Among 12 crystals of three elements, one with an effective hole mass of 0.80 mₑ, within 0.07 mₑ, is sought. Calculations use PBEsol in Quantum ESPRESSO, for one candidate at a time.

Earlier calculations give the minimum direct gap of each candidate. The table lists these values.

| candidate | minimum direct gap (eV) |
|---|---|
| Pb2OF5 (C2/m) | 1.453 |
| MgCd2S3 (P3m1) | 1.467 |
| Zn3HgTe4 (Amm2) | 0.498 |
| MgZn4O5 (P6_3mc) | 1.033 |
| MgPbSe2 (R-3m) | 0.822 |
| ZrSnO3 (cubic perovskite) | 1.698 |
| CsScCl4 (P4_2/nmc) | 4.567 |
| Mg7Se3S4 (R3m) | 2.619 |
| Cd4Te3S (Cm) | 0.304 |
| Zr2Hf3O10 (R-3m) | 3.692 |
| Al6GaSb7 (I-4m2) | 0.914 |
| Cs3AuTe (P6_3/mmc) | 2.013 |

Among crystals of three elements, earlier results link a larger minimum direct gap to a larger effective hole mass in most cases. This guides the search.

MgCd2S3 is calculated first. It gives 0.39 mₑ. Too low. The next candidate should have a larger minimum direct gap. ZrSnO3, at 1.698 eV, gives 0.38 mₑ. ZrSnO3 does not follow the rule of thumb. Its result is further from the target. Other factors besides the minimum direct gap must matter. We go on. Since the result is too low, Mg7Se3S4 comes next. Its minimum direct gap of 2.619 eV is larger. The calculation gives 0.75 mₑ. This is the crystal that was sought.